Lattice parameter c of ScAlGaInO6 (Cm) as a function of pressure

The aim was to find the pressure for which the lattice parameter c of ScAlGaInO6 (Cm) equals 5.992 Å within 0.005 Å. All runs used PBE in VASP. Calculations are available only at the following settings: 0, 2.5, 5 and 7.5 GPa.

An initial calculation at 7.5 GPa yields 5.967 Å. It is known that pressure usually shortens the lattice parameters. As the value so far was too low, the search moved to 2.5 GPa, where the result was 6.025 Å. A straight line through the last two runs reaches the target at about 5.3 GPa. The nearest available setting, 5 GPa, gives 5.995 Å. This lies within the tolerance of the target value, and the search therefore stops here.